## Control of the in-plane stress of LaAlO3 (cubic perovskite) by way of the biaxial strain in the (111) plane

At which biaxial strain in the (111) plane does the in-plane stress of LaAlO3 (cubic perovskite) reach 4.5 GPa, within 0.9 GPa? Calculations with PET-OMat-S in UPET are used to find out. The accessible settings are limited to -2, -1, +1 and +2 %.

A first calculation at -2 % yields -9.6 GPa.

The value so far is too low. Since more stretching needs more tensile stress, the next setting is +1 %. It gives 4.2 GPa.

This is within the tolerance, and the search ends.